## Solution: choosing the pressure that gives YC2 (I4/mmm) its wanted c-axis Drude plasma energy

For YC2 (I4/mmm), find the pressure at which the c-axis Drude plasma energy comes to 8.3 eV within 0.1 eV. Each run is a calculation with PBEsol in the unnamed code. Results can be obtained for 0, 3, 6 and 12 GPa, and for no other settings.

Run one is made at 6 GPa and gives 8.1 eV. Too low so far. A second run at 3 GPa, needed to see the direction, gives 8.0 eV. Next comes 12 GPa, the available setting nearest to 12.0 GPa, where a straight line through the last two runs reaches the target. It gives 8.3 eV. Since this lies within the tolerance of the target value, no further runs are needed.